The aim is to find, among 16 crystals that contain aluminium, a crystal whose longitudinal speed of sound is 7.49 km/s to within 0.20 km/s. Candidates were calculated one after another using PET-OMat-S in UPET 0.3.1.

The mean atomic mass is available for all candidates and is tabulated here.

```
candidate            mean atomic mass (u)
Zn2AlAgTe4 (I-42m)                   97.0
Al2GaAs3 (P-3m1)                     58.1
AlNiPdBi (Pmn2_1)                   100.3
Al4In4Sb5As3 (Pmm2)                  87.5
Al2Co5Cu (P3m1)                      51.5
Al6Sb3As2P (Pmm2)                    59.0
ScAl2Ga3N6 (Cm)                      32.7
AlIn4As5 (Cm)                        86.1
Y3Al4N7 (C2/m)                       33.8
AlMo4Se8 (F-43m)                     80.2
AlIn6Sb4P3 (R3m)                     92.6
GaAl3As4 (Pm-3m)                     56.3
Al3CoAg (P3m1)                       49.5
Al3In2BN6 (P1)                       33.8
Al5Sb3As2 (I-4m2)                    65.0
Al5GaN6 (P31m)                       24.1
```

Among crystals that contain aluminium, a higher mean atomic mass has in earlier results mostly gone together with a lower longitudinal speed of sound, and the search makes use of this.

1. A first calculation on Zn2AlAgTe4 yields 3.55 km/s.
2. The next candidate is Al3CoAg, selected for its lower mean atomic mass of 49.5 u, since the previous value was too low. Its result is 6.04 km/s.
3. To raise the result, a candidate with a lower mean atomic mass is needed. ScAl2Ga3N6, at 32.7 u, gives 7.90 km/s.
4. To lower the result, a candidate with a higher mean atomic mass is needed. Y3Al4N7, at 33.8 u, gives 7.58 km/s.

Since the value is within the tolerance, this crystal is identified as the one sought, and no further candidates need to be examined.